**Searching among crystals of space group Pm that contain selenium for a given minimum direct gap**

The problem is to find which of 10 crystals of space group Pm that contain selenium has a minimum direct gap of 0.932 eV, within 0.030 eV. The minimum direct gap is calculated with rev-vdW-DF2 in VASP, for one candidate at a time. For each candidate, the volume per atom has already been calculated. The table gives these values.

```
candidate   volume per atom (Å³)
Ga4In4Se7S                26.883
W4Te3Se5                  22.559
W3MoSe3S5                 19.021
GeSnSe2S2                 22.983
PtSnSe3S                  22.756
MoSeS                     19.189
Mo4Te5Se3                 23.481
Pb8TeSe5S2                29.267
GeSnSe2                   25.514
Ga8Se7S                   24.511
```

Since earlier results for crystals of space group Pm that contain selenium show that a larger volume per atom mostly accompanies a smaller minimum direct gap, we let the volume per atom guide the choice.

1. The first calculation, for MoSeS, yields a minimum direct gap of 1.122 eV.
2. As the result is too high, we proceed to W4Te3Se5, whose volume per atom of 22.559 Å³ is larger. The calculation gives 0.928 eV.

The result matches the target of 0.932 eV within the tolerance, so this is the crystal we were looking for.